The search looks among 12 crystals of space group I-4m2 that contain phosphorus for one with a formation energy of -0.473 eV/atom ± 0.020 eV/atom. Candidates are calculated one by one with PBE in VASP. The mean atomic mass of each candidate is already known and listed below.

| candidate | mean atomic mass (u) |
|---|---|
| K5SrCaP3 | 42 |
| Ca2ZnNi7P3 | 50 |
| In3Sb2P | 103 |
| Ga5As4P | 68 |
| GaIn4P5 | 68 |
| CsFeMoP2 | 69 |
| GaSb2P3 | 68 |
| Al3Sb2P | 59 |
| AlGa4P5 | 46 |
| AlIn2As2P | 73 |
| Ga3Sb2P | 81 |
| ScGaPN | 40 |

Among crystals of space group I-4m2 that contain phosphorus, a higher mean atomic mass has mostly gone with a higher formation energy in earlier results, and the search uses this as a guide. The first candidate is Al3Sb2P, with a formation energy of -0.252 eV/atom. That is too high, so a crystal with a lower mean atomic mass comes next: ScGaPN, with a mean atomic mass of 40 u. It gives -0.572 eV/atom. A straight line through the last two results puts the target at a mean atomic mass of about 46 u. Of the remaining crystals, AlGa4P5 comes nearest (46 u) and gives -0.462 eV/atom. This crystal meets the target of -0.473 eV/atom, and the search stops here.